Finding the biaxial strain in the (001) plane that gives In6TeSe4S (Cm) a chosen mean nearest-neighbour distance

At what biaxial strain in the (001) plane does the mean nearest-neighbour distance of In6TeSe4S (Cm) come to 2.669 Å, within 0.001 Å? To answer this, we carried out SevenNet-l3i5+D3(BJ) calculations with SevenNet 0.13.0. Runs could be performed only at -3.6, -2.4, -1.2 and 0 %.

A first run at 0 % gives 2.683 Å. Our value is too high. We know that stretching a crystal usually moves its atoms apart, so the next setting to try is −1.2 %, and it yields 2.675 Å. The linear estimate based on the last two runs is about −2.1 %. At −2.4 %, the nearest setting available, the result is 2.668 Å. The result falls within the tolerance, which completes the search after three runs.